Finding the pressure that gives Sb (Pm-3m) the wanted mean nearest-neighbour distance

We look for the pressure at which Sb (Pm-3m) has a mean nearest-neighbour distance of 3.095 Å, within 0.003 Å, and run PBE calculations in ABINIT 10.8.3 to find it. The workflow accepts only 0, 1, 2 and 3 GPa as settings, so the answer has to come from this list.

The first run, at 0 GPa, gives 3.112 Å. So far the result is too high. We know that pressure usually brings the atoms closer together, so the next run uses 1 GPa and gives 3.093 Å. With this result inside the tolerance, the search is complete. Exactly 3.095 Å would come at about 0.89 GPa, by interpolation between the runs.